### Which biaxial strain in the (0001) plane brings MoSeS (P-6m2) to the wanted band gap?

We calculate the band gap of MoSeS (P-6m2) with PBE+D3(BJ) in GPAW 26.7.0 at several values of the biaxial strain in the (0001) plane, and stop when it reaches 0.75 eV within 0.02 eV. At present the workflow accepts just the settings -0.75, 0, +0.75 and +1.5 %.

Our first run uses 0 % and returns 0.65 eV.

Too low so far. To learn which way to go, we add a run at +1.5 %, which gives 0.37 eV.

The last two runs define a straight line that meets the target at roughly -0.54 %. We take -0.75 %, the nearest available setting, and obtain 0.75 eV.

This is within the tolerance, so the search ends.